UPET 0.3.1 calculations with PET-OMat-S+D3(BJ) guide the search. The target is a maximum zone-centre phonon frequency without LO shift of 221.3 cm⁻¹ for ZnCdSe2 (P3m1), within 0.6 cm⁻¹. We vary the biaxial strain in the (0001) plane. Only a fixed set of settings is available: -3.6, -2.4, -1.2 and 0 %.

At 0 % the calculation gives 209.9 cm⁻¹. With the first run placed at the extreme end of the range and its result too low, the search could only move in one direction. -1.2 % was therefore tried next, giving 215.7 cm⁻¹. The linear estimate from the last two runs is about -2.4 %. The nearest setting we can use is -2.4 %. The result is 216.9 cm⁻¹. One step more in the same direction: -3.6 %. The result is 221.2 cm⁻¹. This is close enough. We end the search here.